Search among films with (11-20) faces for a target ionisation energy

The aim is to identify which of 9 films with (11-20) faces has an ionisation energy of 5.94 eV within 0.09 eV. Candidates are calculated one after another with r2SCAN in the unnamed plane-wave code. For each candidate, the band gap obtained in earlier calculations is shown below.

```
candidate        crystal structure    film  band gap (eV)
SiC2(11-20)                   P3m1   8.8 Å            0.1
SrCuAs(11-20)             P6_3/mmc   4.2 Å            1.1
NaCoO2(11-20)                 R-3m   7.2 Å            0.4
Zn5Te3S2(11-20)                R3m   4.1 Å            3.1
AlGaSbP(11-20)                 R3m   8.3 Å            1.2
HgGeS(11-20)                  P3m1  10.7 Å            1.3
KCaCO3F(11-20)               P-6m2  12.9 Å            4.7
MgCN2(11-20)              P6_3/mmc   6.5 Å            3.9
Al4GaSb5(11-20)                R3m   8.7 Å            1.0
```

Among films with (11-20) faces, earlier results show that the ionisation energy is mostly higher where the band gap is larger. The candidates are chosen with this in mind.

The first candidate is SrCuAs(11-20), for which an ionisation energy of 3.54 eV is obtained. This result is below the target, so a crystal with a larger band gap is taken next: KCaCO3F(11-20), whose band gap is 4.7 eV. It gives 6.02 eV. This is within the tolerance around the target of 5.94 eV, so this crystal is the one sought. The search is ended after two runs.